The task is to find the thickness of a film with (10-10) faces at which the density of states near the Fermi level of Ti2Ga (P6_3/mmc) reaches 1.495 states/eV per atom, within 0.030 states/eV per atom. Calculations with PBEsol in VASP answer this. Calculations are available only at 3.9, 7.8, 11.6 and 15.5 Å.

The first run is at 3.9 Å. It gives 2.089 states/eV per atom. A value that is too high came from the first run. That run used a setting at the end of the range. The remaining candidates all lie on one side. 11.6 Å comes next. The result is 1.492 states/eV per atom. This value is close enough to the target. The search is complete.